GPAW 26.7.0 calculations with PBEsol guide the search. The target is an effective hole mass of 1.252 mₑ for Ge2SiN4 (P2_1/m), within 0.004 mₑ. We vary the shear strain between [001] and [010]. We restrict the search to the settings we can compute, which are 0, +2.25, +4.5 and +6.75 %.

The first run, at +2.25 %, gives 1.311 mₑ.

The value is too high. One run does not show which way to go, so we try +4.5 %. It gives 1.251 mₑ.

This lies within the tolerance of the target, so the search ends.